The goal is a density of 8.846 g/cm³ for ZrMo3N4 (P-3m1), within 0.020 g/cm³, by adjusting the pressure. The runs below were done with PET-OMat-S in UPET 0.3.1. The set of settings is fixed at 0, 3, 6, 9 and 12 GPa, and runs outside that set are not possible.

At 0 GPa the result is 8.525 g/cm³. The value so far is too low. Since pressure raises the density, the next setting to try is 6 GPa, which gives 8.696 g/cm³. From a straight line through the two most recent results, the target should be at about 11.3 GPa. The run at 12 GPa, as close as possible to that, gives 8.853 g/cm³. That counts as a match for the target, and the search is finished after three runs.

The full list of runs, in the order they were carried out, is below.

\begin{tabular}{lr}
\hline
pressure (GPa) & density (g/cm³) \\
\hline
0 & 8.525 \\
6 & 8.696 \\
12 & 8.853 \\
\hline
\end{tabular}